**Looking through crystals that contain sulfur for a target density**

I looked for a crystal with a density of 6.0 g/cm³, within 0.1 g/cm³, among 12 crystals that contain sulfur, working through them one at a time with WC in SIESTA.

Below is a table of the candidates with their mean atomic mass, known in advance.

```
candidate         mean atomic mass (u)
Na2ZnS2 (P2_1/c)                    35
Zn3CdHgS5 (R3m)                     67
Cu2ZnSnS4 (I-4)                     55
Cd2PbS3 (Cmmm)                      88
WS3 (P6/mmm)                        70
Sn4PbS5 (I4/mmm)                    84
Mg3CdSeS3 (R3m)                     45
Ba2SO (R-3m)                        81
Ba4Se3S5 (P1)                       79
KTiS2 (P-3m1)                       38
Hg5SeS4 (Cm)                       121
Zn8Se3S5 (P3m1)                     58
```

Earlier results for crystals that contain sulfur show that those with a higher mean atomic mass mostly have a higher density, and I used this to guide the choice.

1. My first choice was Ba4Se3S5, and its density turned out to be 4.4 g/cm³.
2. This was too low, which called for a higher mean atomic mass. I chose Hg5SeS4 at 121 u, and the result was 7.6 g/cm³.
3. Being too high, the result pointed to a crystal with a lower mean atomic mass. That was Cd2PbS3, at 88 u, with a result of 6.0 g/cm³.

That makes this crystal the one being looked for, and the search stops here.